This search varies the pressure for MnGaPd2 (Heusler). The target is a volume per atom of 13.7 Å³, give or take 0.1 Å³. The calculations use PBEsol in Quantum ESPRESSO 7.5. The runs are limited to 0, 5, 10 and 20 GPa.

First run: at 0 GPa, the value is 14.2 Å³.

So far the result is too high. Since pressure lowers the volume per atom, the next run uses 5 GPa. The result is 13.8 Å³. This falls within the tolerance of the target value, 13.7 Å³. The search ends after two runs.